### Ionisation energy among films that contain germanium

Out of 11 films that contain germanium, we want the one with an ionisation energy of 7.12 eV, within 0.10 eV. Calculations use PBEsol in VASP and treat one candidate at a time. Each crystal structure was first relaxed with LDA, and the calculations started from these geometries. The table below lists the band gap for each candidate, taken from earlier calculations.

| candidate | crystal structure | film | band gap (eV) |
|---|---|---|---|
| CsAgGeCl6(111) | – | 11 Å, Ag at the surface | 1.53 |
| Cs2GeCl6(111) | – | 11 Å, Cs at the surface | 2.27 |
| Si3Ge(100) | C2/m | 6.3 Å, H-capped | 1.26 |
| Ge3S2O4(101) | – | 7 Å, S at the surface | 1.12 |
| Ge3Se2O4(101) | – | 7 Å, Se at the surface | 0.68 |
| GeTe(100) | – | 12 Å, Ge at the surface | 0.35 |
| Si2Ge3Sn(010) | Imm2 | 18.0 Å, H-capped | 0.39 |
| SiGeO4(100) | Pmn2_1 | 8.3 Å | 1.33 |
| ZnGeAs2(110) | – | 8 Å, As at the surface | 0.32 |
| GeO2(101) | – | 7 Å, O at the surface | 1.22 |
| CsLiGeCl6(111) | – | 11 Å, Li at the surface | 1.93 |

Previous results for films that contain germanium indicate that the ionisation energy is mostly higher when the band gap is larger. That helps us choose among the candidates.

1. The first candidate is Si2Ge3Sn(010), and its ionisation energy comes out as 4.08 eV.
2. With the value too low, the next choice is CsLiGeCl6(111), which has a larger band gap of 1.93 eV and gives 7.65 eV.
3. A linear estimate from the last two points suggests a band gap near 1.70 eV. The closest remaining candidate is CsAgGeCl6(111), at 1.53 eV, which gives 7.17 eV.

This crystal matches the target of 7.12 eV, and the search ends after three runs.